# Picking out a crystal with the right minimum optical phonon frequency from crystals of space group P3m1

Among 11 crystals of space group P3m1, we look for one whose minimum optical phonon frequency comes to 86 cm⁻¹, allowing 2 cm⁻¹ either way. We calculate the minimum optical phonon frequency with SevenNet-0 in SevenNet 0.13.0, one crystal at a time.

Earlier calculations give us the bulk modulus of every candidate. These values are collected in the following table.

```
candidate	bulk modulus (GPa)
AlCuTe2	48.48
AlGaInP3	70.77
Al4SbPN2	75.55
Fe8W3Mo	282.65
TiNbCrN3	164.61
GaInBAs3	61.49
HfSi5C6	206.72
YAlIn2N4	118.44
GaB3Sb2As2	94.30
NiPdSi	134.21
Mg4GeSnO8	100.09
```

When we choose among the candidates, a pattern from earlier results helps. In crystals of space group P3m1, those with a higher bulk modulus mostly also have a higher minimum optical phonon frequency.

First we take AlCuTe2, for which the minimum optical phonon frequency is 48 cm⁻¹.

Too low, so next comes HfSi5C6 with a higher bulk modulus of 206.72 GPa, giving 56 cm⁻¹.

Since the value is too low, a crystal with a higher bulk modulus is chosen next. This is Fe8W3Mo, with 282.65 GPa, and it gives 85 cm⁻¹.

That is within the tolerance, which means we have found the crystal we wanted.